We look for a crystal among 9 crystals that contain niobium whose formation energy is −2.76 eV/atom, to within 0.04 eV/atom. Each candidate is calculated in turn with PBE, using CP2K. For each candidate, the mean nearest-neighbour distance is already known from previous calculations. The values are:

```json
[
  {"candidate": "NbW2", "structure": "P-3m1", "mean nearest-neighbour distance (Å)": 2.781},
  {"candidate": "NbMo2", "structure": "CdI2 type", "mean nearest-neighbour distance (Å)": 2.772},
  {"candidate": "NbTe4", "structure": "P4/mcc", "mean nearest-neighbour distance (Å)": 2.919},
  {"candidate": "NbWSe4", "structure": "Cmmm", "mean nearest-neighbour distance (Å)": 2.533},
  {"candidate": "TaNbO5", "structure": "Pm", "mean nearest-neighbour distance (Å)": 1.929},
  {"candidate": "NbSi2", "structure": "P6_222", "mean nearest-neighbour distance (Å)": 2.589},
  {"candidate": "Hf2TiNbSi4", "structure": "Pmmm", "mean nearest-neighbour distance (Å)": 2.635},
  {"candidate": "NbSi2", "structure": "P6_422", "mean nearest-neighbour distance (Å)": 2.590},
  {"candidate": "TaNbP2", "structure": "Pmm2", "mean nearest-neighbour distance (Å)": 2.541}
]
```

The choice of candidates is guided by earlier results for crystals that contain niobium, in which a larger mean nearest-neighbour distance mostly came with a higher formation energy.

The search begins with Hf2TiNbSi4. Its calculated formation energy is −0.44 eV/atom. That is above the target, so we choose NbWSe4, whose mean nearest-neighbour distance of 2.533 Å is smaller. It gives −0.35 eV/atom. The result for NbWSe4 moved away from the target, against the rule of thumb. The mean nearest-neighbour distance is evidently not all that counts, and the search continues. To bring the value down, we go to a smaller mean nearest-neighbour distance. The candidate TaNbO5, at 1.929 Å, gives −2.77 eV/atom. This is within the tolerance: TaNbO5 has a value of −2.77 eV/atom.